Tuning the mean nearest-neighbour distance of Al2Ir (P4/mmm) by biaxial strain in the (001) plane

The question is at which biaxial strain in the (001) plane the mean nearest-neighbour distance of Al2Ir (P4/mmm) reaches 2.6128 Å, within 0.0020 Å. I answer it with PBE calculations in GPAW 26.7.0. I can run the calculation at 0, +1, +2 and +3 % and at no other setting.

Starting point: 0 %, with a result of 2.5662 Å. Status: the value is too low. From physics, stretching a crystal usually moves its atoms apart. I therefore ran +1 % next, which returned 2.5811 Å. A straight line through the last two runs reaches the target at about +3.1 %. The nearest available setting is +3 %, which gives 2.6121 Å. This value is acceptable, and I stopped the search.